**Finding the pressure that gives SrSnO3 (Imma) the required mean nearest-neighbour distance**

This search finds the pressure that brings the mean nearest-neighbour distance of SrSnO3 (Imma) to 2.117 Å, with a tolerance of 0.002 Å. All runs were done with HSE06 in VASP. Keep in mind that the calculations are available at 0, 2.5, 5, 7.5 and 10 GPa and at no other settings.

We start at 0 GPa. This gives 2.144 Å. At this point the result is too high. It is known that pressure usually brings the atoms closer together. Following that, the next run uses 5 GPa, and the value there is 2.123 Å. A linear estimate from the last two runs puts the target near 6.4 GPa. We run at 7.5 GPa, the closest available setting, and get 2.114 Å. The search ends without a match. Settings 5 GPa and 7.5 GPa are adjacent and bracket the target of 2.117 Å, yet both miss the tolerance. Of the two, 7.5 GPa comes closest with 2.114 Å. Interpolating linearly between them puts the target at roughly 6.7 GPa.

For reference, every run is collected in the following table in the order it was carried out.

| pressure (GPa) | mean nearest-neighbour distance (Å) |
|---|---|
| 0 | 2.144 |
| 5 | 2.123 |
| 7.5 | 2.114 |